Which pressure gives NiCu5Sn2 (Amm2) a volume per atom of 13.13 Å³, within 0.04 Å³? We answer this with PBEsol calculations in VASP. Here the calculation accepts only a few settings, namely 0, 2.5, 5, 7.5 and 10 GPa.

At 0 GPa, our first run yields 13.58 Å³. The value so far is too high. Since pressure lowers the volume per atom, we move to 2.5 GPa, which gives 13.34 Å³. The last two runs, joined by a straight line, put the target at about 4.7 GPa. We take 5 GPa as the nearest setting and find 13.13 Å³. We are now within the tolerance, so no further run is needed. The search takes three runs in total.

The following table gathers each of these runs in the sequence we performed them.

```
pressure (GPa)  volume per atom (Å³)
0                              13.58
2.5                            13.34
5                              13.13
```